Which of 12 crystals of three elements has a density of 6.899 g/cm³, within 0.400 g/cm³? The density is calculated for one candidate at a time, with PET-OMat-S in UPET.

All candidates have a known mean atomic mass. The table gives these values.

```
candidate	structure	mean atomic mass (u)
MnCuB8	C2/m	20
CoCu6Pt	P-6m2	79
KCrSe2	R-3m	62
CsCu2Br3	Cmcm	83
HfW2N	Cmmm	140
BaZn3Ga	I4mm	81
InB6Sb7	R3m	74
HfTa2C3	C2/m	96
Y4P3N	Pm-3m	58
LaH2F	P6/mmm	40
CuRhO2	R-3m	50
Ti2SeS	Pmc2_1	52
```

Earlier results for crystals of three elements show a trend. Those with a higher mean atomic mass mostly have a higher density. We use this to guide the choice.

The search begins with CoCu6Pt. Its density is 10.699 g/cm³. This is too high, so the next candidate has a lower mean atomic mass: CuRhO2, with 50 u. It gives 6.873 g/cm³. The result is close enough to the target of 6.899 g/cm³. This crystal is the answer, found after two runs.